A transverse speed of sound of 5.23 km/s, within 0.10 km/s, is sought among 13 crystals that contain magnesium, calculating the candidates one by one with SevenNet-l3i5+D3(BJ) in SevenNet 0.13.0.

The table below lists the volume per atom of every candidate, taken from earlier calculations.

| candidate | structure | volume per atom (Å³) |
|---|---|---|
| Mg3As2 | P-3m1 | 20.538 |
| Mg3Bi2S2Cl8 | C2/m | 24.554 |
| SrMg3O4 | Pm-3m | 11.891 |
| Cs3MgCl5 | I4/mcm | 34.729 |
| Mg3Sb2 | P-3m1 | 25.491 |
| Mg2SiGeN4 | Pc | 11.203 |
| CaMg2Sb2 | P-3m1 | 27.536 |
| MgS | P6_3mc | 22.319 |
| CaMg2As2 | P-3m1 | 22.667 |
| MgSiO3 | R3c | 8.430 |
| Mg3Bi2 | P-3m1 | 27.535 |
| Mg4Si3GeN8 | P1 | 10.891 |
| Mg3Zn2CdTe6 | Cm | 31.796 |

In crystals that contain magnesium, as earlier results show, the transverse speed of sound mostly falls as the volume per atom rises, being lower where the volume per atom is larger, and the choice follows this. The first candidate is Mg3Zn2CdTe6, with a transverse speed of sound of 1.64 km/s. This result is too low, so a crystal with a smaller volume per atom is taken next: SrMg3O4, with a volume per atom of 11.891 Å³. It gives 4.62 km/s. Since the result is too low, MgSiO3 is taken next, with its smaller volume per atom of 8.430 Å³. It gives 5.61 km/s. A linear estimate from the last two results places the target near a volume per atom of 9.758 Å³. The closest remaining candidate is Mg4Si3GeN8 (10.891 Å³), which gives 5.27 km/s. This crystal matches the target, and the search ends here.